**Crystals that contain tin and their volumes per atom: finding a match**

The question is which of 14 crystals that contain tin has a volume per atom of 40.554 Å³, within 1.000 Å³. We calculate the volume per atom with PBEsol in GPAW, one candidate at a time.

For each candidate the mean atomic mass is already available, as listed below.

| candidate | mean atomic mass (u) |
|---|---|
| Si14SnC (P-42m) | 33 |
| SnSiO4 (P6_3mc) | 35 |
| TaSn2B (P3m1) | 107 |
| Si2Sn3C3 (Pm) | 56 |
| SrAl2SnO6 (R32) | 36 |
| CsRbSnI6 (F-43m) | 122 |
| CaHf2SnO6 (P4/mmm) | 61 |
| InCuSn2P4 (I-4) | 67 |
| Cu2SnO4 (I-42m) | 44 |
| Si4GeSn2C (Cm) | 54 |
| CsSnI2Cl (Pmmm) | 108 |
| ZnSnSe2 (Pm) | 86 |
| PtSn3Se4S4 (C2/m) | 83 |
| Pd4GeSn (P-6m2) | 103 |

We can lean on what is known for crystals that contain tin. There, those with a higher mean atomic mass have mostly shown a larger volume per atom, and this guides the choice.

We start with SnSiO4, and its volume per atom comes out at 22.482 Å³. The value is below the target, so we move to ZnSnSe2, with its higher mean atomic mass of 86 u. It gives 25.652 Å³. We're under the target, so the next candidate should have a higher mean atomic mass. CsRbSnI6 has 122 u, and it comes out at 42.371 Å³. A linear estimate from the last two results points to a mean atomic mass of roughly 118 u. So we take CsSnI2Cl, whose mean atomic mass is 108 u, and get 40.634 Å³. This result falls within the tolerance, which makes this crystal the one being looked for.